At which biaxial strain in the (0001) plane does the density of LuBO3 (R-3c) reach 6.95 g/cm³, within 0.01 g/cm³? Answered by r2SCAN calculations in VASP. Choice of setting is restricted to -2, -1, 0, +1 and +2 %.

Start at 0 %, giving 6.85 g/cm³. So far the value is too low. It is known that stretching a crystal usually lowers its density, so the next run uses -2 % and gives 6.95 g/cm³. That meets the target of 6.95 g/cm³ within tolerance after two runs. Search complete.